Matching a target ionisation energy within a set of films with (100) faces

To find a crystal with an ionisation energy of 5.78 eV (tolerance 0.08 eV) among 10 films with (100) faces, we calculated candidates individually with PBEsol in Quantum ESPRESSO 7.5. Below, the candidates are listed together with their band gap, taken from earlier calculations.

| candidate | crystal structure | film | band gap (eV) |
|---|---|---|---|
| Si2GeC(100) | Pmn2_1 | 10.1 Å | 0.281 |
| Pb3TeSeS(100) | I4mm | 6.5 Å | 0.425 |
| YOF(100) | P4/nmm | 9.5 Å | 3.732 |
| HfO2(100) | Pca2_1 | 10.5 Å | 4.190 |
| SiO2(100) | P4_32_12 | 10.1 Å | 2.340 |
| Ga2InAs2P(100) | I-4m2 | 8.1 Å | 0.829 |
| Cd5Se2S3(100) | I-4m2 | 4.2 Å | 1.859 |
| YAlO3(100) | Pnma | 5.3 Å | 3.286 |
| AlGaO3(100) | – | 12 Å, Al at the surface | 3.133 |
| CaLi2SiO4(100) | I-42m | 12.6 Å | 3.937 |

Earlier results for films with (100) faces show that those with a larger band gap mostly have a higher ionisation energy, and this trend guided the choice of candidates.

For Pb3TeSeS(100), the first candidate, the calculated ionisation energy is 4.48 eV. With the value below the target, we turned to SiO2(100), whose band gap is larger at 2.340 eV, giving 6.90 eV. From the last two results, a straight line meets the target at a band gap of roughly 1.454 eV. Among those left, Cd5Se2S3(100) is nearest with 1.859 eV, and its result is 5.74 eV. No other candidates were needed, because this crystal meets the target of 5.78 eV within the tolerance.